## Locating a crystal with a specified minimum direct gap among crystals of space group R-3m

The aim is to find, among 13 crystals of space group R-3m, one with a minimum direct gap of 1.010 eV within 0.100 eV. Candidates are calculated one by one using HSEsol in VASP. Structural relaxation was carried out separately, using PBE+D3(BJ), before the properties were calculated. Each candidate's mean atomic mass has already been determined and is shown in the following table.

\begin{tabular}{lr}
\hline
candidate & mean atomic mass (u) \\
\hline
Bi2Te2S & 141 \\
Bi2Te2Se & 150 \\
Bi2Se3 & 131 \\
As2S3 & 49 \\
Sb2TeSe2 & 106 \\
Bi2Te3 & 160 \\
CdCl2 & 61 \\
Y2Te2S & 93 \\
Bi2S3 & 103 \\
HfBrN & 91 \\
Sb2Te2Se & 116 \\
GaS & 51 \\
Sb2S3 & 68 \\
\hline
\end{tabular}

Among crystals of space group R-3m, a higher mean atomic mass has mostly gone with a smaller minimum direct gap in earlier results. The search uses this to decide which candidate to try.

1. We begin with CdCl2, which gives 4.870 eV.
2. Since the value is too high, Bi2Te2Se is tried next because of its higher mean atomic mass of 150 u. Its result is 0.321 eV.
3. A linear estimate from the last two results suggests a mean atomic mass of roughly 137 u. The nearest remaining candidate is Bi2Te2S, at 141 u, which yields 0.386 eV.
4. The result lies below the target. We therefore move to a lower mean atomic mass and try Sb2Te2Se (116 u), which gives 0.367 eV.
5. The rule of thumb fails for Sb2Te2Se, whose result lies further from the target. The mean atomic mass alone does not decide the outcome, and the search carries on. As the value falls short of the target, a crystal with a lower mean atomic mass is chosen next. This is Bi2S3, at 103 u, and the result is 0.994 eV.

The value is close enough to 1.010 eV, so this is the crystal required.